### A screen of crystals of space group Cm that contain germanium for a chosen transverse speed of sound

Goal: a transverse speed of sound of 3.843 km/s, within 0.090 km/s. Candidates: 12 crystals of space group Cm that contain germanium. Method: PET-OMat-S in UPET, one candidate per run.

Each candidate's volume per atom has been calculated before. The values are listed below.

```
candidate    volume per atom (Å³)
HfGeSn2N4                  15.873
Si4GePb2C5                 14.388
Si3GeSn2                   25.724
Si10GePb                   22.026
Si10GeC                    18.714
NbW3Si7Ge                  14.165
Si7Ge5                     21.671
Na3LiGe8N12                12.335
Si5Ge3SnC3                 16.391
Ge5SnTe4Se2                27.765
Ge6SnTe6Se                 28.512
SiGe4Sn5                   29.363
```

Earlier results for crystals of space group Cm that contain germanium show that a larger volume per atom mostly goes with a lower transverse speed of sound. This guides the choice.

The first candidate is SiGe4Sn5. Its transverse speed of sound comes out at 2.358 km/s. Too low. We move to a smaller volume per atom and pick Si10GeC, whose volume per atom is 18.714 Å³. This gives 4.596 km/s. A straight line through the last two results puts the target at a volume per atom of about 22.297 Å³. Of the remaining candidates, Si10GePb comes nearest (22.026 Å³). It gives 3.693 km/s. A straight line through the last two results reaches the target at a volume per atom near 21.476 Å³. The closest candidate still left is Si7Ge5 (21.671 Å³), which gives 3.866 km/s. This is the crystal we wanted. It took four runs.